Finding the biaxial strain in the (110) plane that gives BaNa2BrN (P4/mmm) a chosen density

Calculations with PBEsol in VASP are used to answer one question: at which biaxial strain in the (110) plane does BaNa2BrN (P4/mmm) reach a density of 3.56 g/cm³, within 0.01 g/cm³? The choice is restricted. Runs are possible at 0, +1, +2 and +3 %, and not at values in between.

We start at +1 %. The result is 3.67 g/cm³.

Here the result is too high. Since stretching a crystal usually lowers its density, we can tell where to look rather than guess. The next run uses +3 %, and it yields 3.56 g/cm³. That is close enough to 3.56 g/cm³, and we can stop here.